Biaxial strain in the (0001) plane required for a target density in Sb2Te3 (R-3m)

At which biaxial strain in the (0001) plane does the density of Sb2Te3 (R-3m) reach 6.64 g/cm³, within 0.02 g/cm³? Calculations with LDA in CP2K answer this. The available settings are limited to -3, -1.5, 0, +1.5 and +3 %.

At +1.5 %, the first result is 6.54 g/cm³. So far the value was too low. The next setting, -1.5 %, lies on the side indicated by the fact that stretching a crystal usually lowers its density. Its result was 6.72 g/cm³. By a straight line through the two latest values, the target lies at about -0.2 %. At 0 %, the nearest setting, the result is 6.63 g/cm³. This meets the target of 6.64 g/cm³ within the tolerance, and the search stops after three runs.